Crystals of the WC type with a given lattice parameter c

Which of 9 crystals of the WC type has a lattice parameter c of 4.2048 Å, within 0.0600 Å? The lattice parameter c is calculated for one candidate at a time with MS2 in VASP 6.6.1.

For each candidate the mean atomic mass is known beforehand:

| candidate | mean atomic mass (u) |
|---|---|
| MoN | 54.98 |
| HfN | 96.25 |
| MoC | 53.98 |
| TaCo | 119.94 |
| WN | 98.92 |
| InP | 72.90 |
| LuHf | 176.73 |
| NbCo | 75.92 |
| CrN | 33.00 |

Earlier results for crystals of the WC type show that those with a higher mean atomic mass mostly have a larger lattice parameter c, which guides the choice of candidates. Starting with InP, the result is 3.3906 Å. To raise the result, TaCo, with a higher mean atomic mass of 119.94 u, is calculated next: 4.1879 Å. The search ends here, as this crystal fulfils the requirement.